**Screening crystals that contain boron for a chosen mean nearest-neighbour distance**

Using r2SCAN in the unnamed plane-wave code, we calculate the mean nearest-neighbour distance of 11 crystals that contain boron one at a time until we find one that reaches 1.655 Å within 0.030 Å. As a guide, the following table gives the known mean atomic mass of each candidate.

```
candidate  structure  mean atomic mass (u)
Ta3B2         P4/mbm                 112.9
Ta8B3C          P422                 124.3
Ta2B          I4/mcm                 124.2
Ge2BC2        I4/mmm                  36.0
B6SbN5            Cm                  21.4
B2PN          Pmn2_1                  16.7
VWB4            Pmmm                  46.3
Ni2B          I4/mcm                  42.7
LaAg3B2       P6/mmm                  80.7
BSbO4       I4_1/amd                  32.8
GaB5Sb6           Cm                  71.2
```

For crystals that contain boron, earlier results suggest that the mean atomic mass and the mean nearest-neighbour distance tend to rise together: a higher mean atomic mass mostly comes with a larger mean nearest-neighbour distance. This helps us choose among the candidates.

The first candidate is Ta2B, and the calculation gives a mean nearest-neighbour distance of 2.461 Å. This is too high, so a crystal with a lower mean atomic mass is chosen next: Ge2BC2, with a mean atomic mass of 36.0 u. It gives 1.648 Å. The result lies close enough to the target of 1.655 Å, and this crystal is therefore the one sought.